Which share of Sb replaced by Ge gives Sb (R-3m) a lattice parameter c of 11.23 Å? We accept any result within 0.01 Å. To find out, we run vdW-DF-cx calculations in SIESTA. Only the following settings can be chosen for a run: 0, 3.12, 6.25 and 12.5 %.

At 6.25 %, the first calculation yields 11.33 Å. This value is too high. One run does not tell us which way to go. So we make a second run at 0 %, which gives 11.23 Å. We have hit the target within the tolerance. The search is over.